Target mean nearest-neighbour distance for Si2N2O (Cmc2_1): a search over pressure

Question: what pressure gives Si2N2O (Cmc2_1) a mean nearest-neighbour distance of 1.6504 Å, within 0.0004 Å? The runs below use LDA as implemented in Quantum ESPRESSO. I can run calculations only at the following settings: 0, 1.5, 3 and 6 GPa.

At 0 GPa, the result is 1.6587 Å.

My current result is too high, and pressure usually brings the atoms closer together. I therefore chose 1.5 GPa and obtained 1.6563 Å.

The linear estimate from the last two runs is about 5.2 GPa. I run the closest setting, 6 GPa, and get 1.6503 Å.

This meets the target within the tolerance, which ends the search after three runs.